### Matching a wanted elastic constant C44 within crystals of space group I4/mmm

Which of these 10 crystals of space group I4/mmm has an elastic constant C44 of 10.7 GPa, within 2.0 GPa? The elastic constant C44 is calculated for one candidate at a time with SevenNet-l3i5+D3(BJ) in SevenNet. Earlier calculations give the volume per atom for each candidate:

```
candidate     volume per atom (Å³)
HgF                           18.8
HgI                           35.1
Zr4HfO10                      11.1
Na2La2Si3O10                  10.6
Li2MgSb2O7                    11.5
HgBr                          30.7
Cs2SnI4Br2                    41.0
HgCl                          28.0
Na5Cl4F                       21.9
Sc4InN5                       11.5
```

In earlier results for crystals of space group I4/mmm, the elastic constant C44 was mostly lower where the volume per atom was larger. This helps decide which candidate to try.

We start with HgBr and get 5.7 GPa.

The result is too low. We move to HgCl, whose volume per atom is smaller at 28.0 Å³, and get 4.6 GPa.

HgCl went the wrong way, which shows that the volume per atom alone does not settle it. Since the result is too low, we turn to Na5Cl4F, which has a smaller volume per atom (21.9 Å³). It gives 9.4 GPa.

This is the one. No further candidates are needed.